Screening crystals of four elements for a target value of minimum optical phonon frequency

This section follows a search among 11 crystals of four elements for a minimum optical phonon frequency of 41.71 cm⁻¹, within 2.00 cm⁻¹, in which the candidates are calculated one at a time with LDA in CP2K.

The bulk modulus of each candidate is already known from earlier calculations and is listed in the following table.

```
candidate	structure	bulk modulus (GPa)
AlBSbAs	R3m	85.37
AlBSbAs	Pmm2	83.57
In3AsPN	P3m1	76.46
ScSb3Te2Se4	R3m	41.52
GaIn2SbP2	P3m1	65.03
Al2InSbAs2	Imm2	62.71
Bi2Sb4Te3Se6	C2/m	46.31
GaIn2As2P	Cm	66.45
YInAg2Se4	I-4	58.12
InBSbN	P3m1	102.85
GaInSbN	Pmm2	79.58
```

Among crystals of four elements, a higher bulk modulus has mostly gone together with a higher minimum optical phonon frequency in earlier results. The search makes use of this tendency.

Taking InBSbN as the first candidate, we obtain a minimum optical phonon frequency of 67.93 cm⁻¹. The value is above the target, and the next candidate is therefore AlBSbAs (Pmm2), whose bulk modulus of 83.57 GPa is lower. Its result is 84.20 cm⁻¹. The result for AlBSbAs (Pmm2) departs from the target, against the rule of thumb, which makes clear that the bulk modulus is not all that counts. The search proceeds nonetheless. Being too high, this points towards a lower bulk modulus. The candidate Bi2Sb4Te3Se6, with a bulk modulus of 46.31 GPa, gives 42.93 cm⁻¹. This meets the target 41.71 cm⁻¹ within the tolerance, and the search among the crystals concludes after three runs.